Progress on matching a set band gap among crystals with the zinc-blende structure

We set out to find which of 11 crystals with the zinc-blende structure has a band gap of 1.9 eV, within 0.2 eV, calculating the band gap with PBE0@PBE in GPAW 26.7.0 for one candidate at a time. We took the crystal structures as relaxed earlier with PBE. The mean atomic mass of every candidate is already known and is listed in the table below.

| candidate | mean atomic mass (u) |
|---|---|
| AlP | 29 |
| BN | 12 |
| ZnSe | 72 |
| BAs | 43 |
| NaCl | 29 |
| CdS | 72 |
| AlAs | 51 |
| BeS | 21 |
| ZnO | 41 |
| ZnS | 49 |
| CdSe | 96 |

Among crystals with the zinc-blende structure, a higher mean atomic mass has generally gone together with a smaller band gap in earlier results, so the search was steered accordingly.

The first candidate was ZnO, whose band gap came out as 3.1 eV. The result was too high. We therefore chose a candidate with a higher mean atomic mass, AlAs with 51 u, and obtained 2.8 eV. This is too high, so we turned next to a crystal with a higher mean atomic mass, namely ZnSe, whose mean atomic mass is 72 u. It gave 2.9 eV. Contrary to the trend we had relied on, ZnSe moved the result away from the target, which tells us that more than the mean atomic mass is at work. We went on with the search. With the value above the target, we moved to CdSe, whose mean atomic mass of 96 u is higher, and found 2.0 eV. This is the crystal that was sought, so the search ended here after four runs.